This problem asks for the biaxial strain in the plane normal to [001] that brings the volume per atom of TiSi2 (Fddd) to 15.34 Å³, within 0.10 Å³. Each run is a PBE calculation in the unnamed plane-wave code. The settings for which runs can be made are limited to -4.33, -2.91, -0.52, -0.48, 0, +1.93 and +4.91 %. Values between or beyond these cannot be calculated.

The first run, at 0 %, gives 14.16 Å³. It is known that stretching a crystal usually gives it more volume. As the value so far is too low, the next setting lies on the side this indicates, and the run at +1.93 % gives 14.64 Å³. A straight line through the last two runs reaches the target at about +4.745 %. The nearest available setting is +4.91 %, which gives 15.39 Å³. This lies within the tolerance of the target value, and no further runs are needed.